## Finding the biaxial strain in its plane at which Sn2TeSe (single layer) reaches a given minimum direct gap

At which biaxial strain in its plane does the minimum direct gap of Sn2TeSe (single layer) come to 1.355 eV, to within 0.010 eV? We answer this question with HSE06 calculations in VASP 6.6.1. The admissible settings for a run are -1, 0, +1 and +2 %. No other values can be treated.

Starting at 0 %, we obtain 1.271 eV. This value is too low. One run alone cannot show which way to go, so we next calculate at +1 %, with the result 1.355 eV. The result is within the tolerance, so the target of 1.355 eV is met and no further runs are needed.